# Candidate search by band gap across crystals of two elements

This memo reports a search among 9 crystals of two elements for one with a band gap of 0.700 eV, to within 0.100 eV. Candidates are calculated one after another with PBEsol0 using VASP 6.6.1. Prior to the calculations, each structure was relaxed with PBE. For guidance, the table gives the already known mean atomic mass of every candidate.

| candidate | mean atomic mass (u) |
|---|---|
| GaSb (zinc blende) | 96 |
| GaN (wurtzite) | 42 |
| SnO2 (Pbcn) | 50 |
| GaAs (wurtzite) | 72 |
| K2Se (antifluorite) | 52 |
| InAs (zinc blende) | 95 |
| CdSe (zinc blende) | 96 |
| SnO2 (rutile) | 50 |
| ZrO2 (fluorite) | 41 |

Among crystals of two elements, a higher mean atomic mass has mostly gone with a smaller band gap in earlier results, and the search uses this as a guide.

The first candidate is GaN, and its band gap comes out as 3.624 eV.

With the result too high, the search moves to InAs, whose mean atomic mass is 95 u, a higher value. It yields 0.704 eV.

Target of 0.700 eV met. This crystal is the one the search was after.